**Matching a target band gap within a set of crystals of space group Cm that contain oxygen**

Goal: a band gap of 1.20 eV, within 0.05 eV. Candidates: 10 crystals of space group Cm that contain oxygen. Method: rev-vdW-DF2 in VASP 6.6.1, one candidate per run. The table lists the formation energy for each candidate. These values come from earlier calculations.

```
candidate	formation energy (eV/atom)
ZnGe2SnO4	-1.25
Te3CO	0.42
MgGeO2	-1.96
ZnPb3O4	-1.14
In3Au5O4	-0.23
In3Ag5O4	-0.33
Cu7GeO8	-0.66
ZnSn3O4	-1.28
In3Cu5O4	-0.54
MgGe2SnO4	-1.55
```

Earlier results for crystals of space group Cm that contain oxygen give a useful rule. A higher formation energy mostly comes with a smaller band gap. So the formation energy guides the choice.

1. For In3Ag5O4, the first candidate, the band gap is 0.16 eV.
2. Below the target. Next candidate: MgGe2SnO4, with a lower formation energy of -1.55 eV/atom. Result: 1.27 eV.
3. From a straight line through the two most recent points, a formation energy of about -1.47 eV/atom is expected to meet the target. Among those left, ZnSn3O4 (-1.28 eV/atom) is nearest, and its result is 1.18 eV.

This is the crystal we wanted. It took three runs.